Using UPET with PET-OMAD-S, candidates from 13 crystals that contain tungsten are calculated one by one until one has a maximum zone-centre phonon frequency without LO shift of 981 cm⁻¹ within 30 cm⁻¹. Already known for every candidate is its mean atomic mass, given here.

```
candidate  structure  mean atomic mass (u)
VWO4            Cmmm                    50
WMoSi2Ge2       P4mm                    80
Nb2WCN2         P3m1                    68
WMo2N3         P-3m1                    70
Nb4W5          P-3m1                   143
WMoO5           I4mm                    51
TaCuW2         F-43m                   153
W3Ge4         I4/mmm                   120
WMoAs2P2          Cm                    82
ZrWSi2          Pmmm                    83
WMoO6           P2_1                    47
WSb2O6          Aea2                    58
VW3Si4          Pmm2                    89
```

For crystals that contain tungsten, a higher mean atomic mass has mostly gone with a lower maximum zone-centre phonon frequency without LO shift in earlier results. The choice is guided by that. First up: VWO4, with a maximum zone-centre phonon frequency without LO shift of 704 cm⁻¹. Since the result falls short of the target, WMoO6 follows, with a lower mean atomic mass of 47 u, and yields 1003 cm⁻¹. With a result matching 981 cm⁻¹, this crystal is the one looked for. It took two runs.